The task: find one of 14 crystals of space group P3m1 whose effective electron mass is 0.21 mₑ, within 0.03 mₑ. We calculate candidates one by one with PBE in PySCF. Before these calculations we relax all structures with PBEsol.

Earlier work gives us the minimum direct gap for all candidates. The table collects them.

\begin{tabular}{lr}
\hline
candidate & minimum direct gap (eV) \\
\hline
InBN2 & 0.890 \\
YGaInN3 & 1.431 \\
ScAl2GaN4 & 3.138 \\
AlBSbP & 1.276 \\
LaScO3 & 3.784 \\
YScInN3 & 2.037 \\
ScAlGaN3 & 2.052 \\
Al3SbAsP & 0.660 \\
YAlO3 & 3.128 \\
YZnAgP2 & 0.779 \\
YScAlN3 & 1.460 \\
Al6As5P & 2.013 \\
YAlInN3 & 1.990 \\
ScInN2 & 1.510 \\
\hline
\end{tabular}

Among crystals of space group P3m1, a larger minimum direct gap mostly goes with a larger effective electron mass, as earlier results show. This guides our next pick.

YGaInN3 goes first. It gives 0.15 mₑ. The value falls short. We choose ScInN2, whose minimum direct gap of 1.510 eV is larger. The calculation yields 0.21 mₑ. So this crystal is the one we want. The search ends.